It is asked at which biaxial strain in its plane the film height of GeSb2Se4 (single layer) reaches 10.8 Å, within 0.1 Å. The question is answered by calculations with rev-vdW-DF2 in VASP 6.6.1. The settings open to calculation are restricted to -2, -1, 0, +1 and +2 %.

The starting point is +1 %, for which 10.4 Å is found.

The value obtained is too low. To establish which way to go, a further run is carried out at 0 %, which yields 10.5 Å.

A straight line through the last two runs reaches the target at about −3.0 %. The nearest available setting is −2 %, which gives 10.8 Å.

The tolerance is thereby met, and no further runs are needed.